## Biaxial strain in the (11-20) plane as a means of adjusting the band gap of WSi2 (P6_222)

We sought the biaxial strain in the (11-20) plane at which the band gap of WSi2 (P6_222) reaches 0.39 eV, within 0.01 eV, using HSE06 calculations in VASP. All structures were first relaxed with r2SCAN, a method other than the one used here. The calculations are limited to -2, -1, 0, +1 and +2 %.

At 0 %, the first calculation gave 0.43 eV. The value was too high, but one run cannot show the direction. We therefore ran a second calculation at -1 % and obtained 0.39 eV. This lies within the tolerance of the target value. No further runs are needed.